Which pressure gives Al3In2As3P2 (R3m) a minimum direct gap of 1.785 eV, within 0.020 eV? Each run is an HSE06+D3(BJ) calculation in VASP. Geometry relaxation was done separately, with r2SCAN. Calculations can be done at 0, 2, 4 and 8 GPa only.

First run at 0 GPa: 1.662 eV. With the first run at one end of the range and its value too low, there is only one direction left to search. 4 GPa comes next and yields 1.907 eV. Drawing a straight line through the last two results gives about 2.0 GPa. 2 GPa is the nearest setting and yields 1.797 eV. This is within the tolerance, so the search ends.